Target: a maximum zone-centre phonon frequency without LO shift of 421.3 cm⁻¹, give or take 30.0 cm⁻¹. Candidates: 10 crystals of space group Cm. Method: PBE in VASP 6.6.1, one crystal per run.

Known volumes per atom of the candidates, from earlier calculations:

\begin{tabular}{lr}
\hline
candidate & volume per atom (Å³) \\
\hline
Ga2AsP & 22.2 \\
Cd2Hg2Te3Se & 35.0 \\
Zn4TeSe3 & 25.0 \\
VMoH & 10.6 \\
CuAg2TeS3I & 25.4 \\
CuAg2TeS3Br & 24.4 \\
CuAg2TeS3Cl & 23.9 \\
Y2HfTiO7 & 15.7 \\
Bi2Sb2Te3Se3 & 33.3 \\
Al2GaInSb4 & 31.6 \\
\hline
\end{tabular}

The choice is guided by earlier results for crystals of space group Cm, in which a larger volume per atom mostly meant a lower maximum zone-centre phonon frequency without LO shift.

The first run, for CuAg2TeS3Br, gives 327.0 cm⁻¹. Below target. Next is Ga2AsP, with a smaller volume per atom of 22.2 Å³. Result: 348.5 cm⁻¹. A linear estimate puts the required volume per atom at about 14.8 Å³. Among the remaining crystals Y2HfTiO7, at 15.7 Å³, is nearest. Its result is 831.2 cm⁻¹. So this is where the search stops. Going by the results so far and the rule we used to pick candidates, the crystal we want should have a volume per atom between 15.7 Å³ and 22.2 Å³. None of the untried candidates falls in that range. The closest we got was Ga2AsP's, at 348.5 cm⁻¹.